Searching over the share of Ti replaced by Hf for a wanted lattice parameter c in Ti3NbO8 (C2/m)

At which share of Ti replaced by Hf does the lattice parameter c of Ti3NbO8 (C2/m) reach 4.845 Å, within 0.007 Å? Calculations with PBE in VASP should answer this. Only a fixed set of settings can be run here: 0, 33.3, 66.7 and 100 %.

The search begins at 66.7 %, with a result of 4.805 Å. The value is below the target. To see which way the setting acts, we try 0 % and get 4.706 Å. The last two runs, joined by a straight line, point to about 94 %. So the next run is at 100 %, the nearest setting available, and it gives 4.841 Å. That matches 4.845 Å within the tolerance, so no more runs are needed.

Every calculation mentioned above appears below, in running order.

| share replaced (%) | c (Å) |
|---|---|
| 66.7 | 4.805 |
| 0 | 4.706 |
| 100 | 4.841 |